Selecting a crystal with a set volume per atom from crystals that contain silicon

Which of 12 crystals that contain silicon has a volume per atom of 18.79 Å³, within 0.70 Å³? Candidates are calculated one at a time with vdW-DF-C09 in SIESTA.

The mean atomic mass of each candidate is already known:

```
candidate           mean atomic mass (u)
RuSi (CsCl type)                    64.6
TiSi (rock salt)                    38.0
LiSiNO (Pca2_1)                     16.3
SiO2 (rutile)                       20.0
NiPd3Ir2Si3 (Pm)                    94.1
SiGeSn2 (R3m)                       84.5
MoSi2 (I4/mmm)                      50.7
SiSn (Cm)                           73.4
Si4Ge4SnPb3 (P1)                    95.3
Ni2PdRu2Si10 (R3m)                  47.1
ZrHfSi2 (P4/mmm)                    81.5
Si2CO6 (C2)                         18.2
```

For crystals that contain silicon, the volume per atom is mostly larger where the mean atomic mass is higher, according to earlier results. The next candidate is chosen on this basis.

SiO2 comes first and gives 7.97 Å³. Next, with a higher mean atomic mass: RuSi (64.6 u), giving 12.49 Å³. Since the value is too low, the next candidate is Si4Ge4SnPb3, whose mean atomic mass is higher (95.3 u). Result: 26.87 Å³. The last two results give a linear estimate of about 78.0 u for the mean atomic mass, so ZrHfSi2, at 81.5 u, is next. It gives 19.03 Å³. The crystal therefore meets the target 18.79 Å³, which completes the search.